## Setting the density of Ge2N2O (Cmc2_1) by varying the share of Ge replaced by Si

For Ge2N2O (Cmc2_1), we look for the share of Ge replaced by Si that brings the density to 4.6 g/cm³, within 0.1 g/cm³. The runs are done with PBEsol in VASP 6.6.1. Runs can only be done at 0, 25, 50, 75 and 100 %. Nothing in between is available.

At 100 %, the first calculation yields 2.8 g/cm³. Run 1 was at an end of the available range. The value was too low. The search continues on the one remaining side. Setting 50 % gives 3.7 g/cm³.

The linear estimate from the last two runs puts the target near 0 %. We run at 0 %, the closest setting, and obtain 4.5 g/cm³. This lies within the tolerance, and the search ends.